### Which biaxial strain in the (010) plane gives the wanted in-plane stress for ZnAl4Ag2Pd (Amm2)

This search looks for the biaxial strain in the (010) plane that gives ZnAl4Ag2Pd (Amm2) an in-plane stress of -2.003 GPa. The tolerance is 0.200 GPa. Each run uses PET-MAD-S 1.6 in UPET 0.3.1. Settings are fixed in advance. They are -1.6, -0.8, +0.8 and +1.6 %, and runs are possible at these only.

First run: at +0.8 %, the value is 0.872 GPa.

The value so far is too high. It is known that more stretching needs more tensile stress. The next setting is therefore -1.6 %. It gives -1.985 GPa.

The target is met. The search ends here, after two runs.